Which of 11 films with (11-20) faces has a work function of 4.66 eV, within 0.09 eV? We calculate the work function for one candidate at a time with PBEsol in SIESTA.

Earlier calculations provide the mean nearest-neighbour distance of every candidate. We collect them in the following table.

```
candidate,crystal structure,film,mean nearest-neighbour distance (Å)
PtTeSe(11-20),P3m1,9.8 Å,2.5283
Nb3Mo2N5(11-20),–,"7 Å, Mo at the surface",2.1191
Ti(11-20),–,"9 Å, Ti at the surface",2.7312
S(11-20),Pm-3m,16.0 Å,2.4748
TaHgS2(11-20),R-3m,8.3 Å,2.4815
BaSrLa2(11-20),–,"8 Å, Ba at the surface",3.6787
ZnCu(11-20),R-3m,5.2 Å,2.4872
Ni3TeSe2(11-20),–,"10 Å, Te at the surface",2.3675
CaYAl4Si4(11-20),–,"8 Å, Y at the surface",2.5959
Al2GaNi3(11-20),–,"8 Å, Ga at the surface",2.4430
InCuO2(11-20),P3m1,5.2 Å,1.9944
```

Previous results for films with (11-20) faces point to a simple trend, in which those with a larger mean nearest-neighbour distance mostly have a smaller work function. The choice of candidates follows this trend.

We start with Ni3TeSe2(11-20), which gives 4.47 eV.

The value is too low. Nb3Mo2N5(11-20) has a smaller mean nearest-neighbour distance, namely 2.1191 Å, so it comes next, giving 4.41 eV.

Nb3Mo2N5(11-20) takes us further from the target, which the rule of thumb does not predict. The mean nearest-neighbour distance alone does not decide the outcome, so the search goes on. To bring the result up, we choose InCuO2(11-20), whose mean nearest-neighbour distance is smaller at 1.9944 Å. The calculation gives 4.71 eV.

The value agrees with the target within the tolerance, and the search is complete after three runs.